Tuning the volume per atom of Ga3In4Sb4As3 (Cm) by pressure

At which pressure does the volume per atom of Ga3In4Sb4As3 (Cm) come to 29.63 Å³, within 0.10 Å³? We answer this with PET-OMat-S calculations in UPET. Calculations are available only at 0, 1.5, 3 and 4.5 GPa.

A first run at 0 GPa returns 30.66 Å³.

It is known that pressure lowers the volume per atom. As the result was too high, the search moved to 1.5 GPa and obtained 29.70 Å³. This value falls within the tolerance, and no further runs are needed.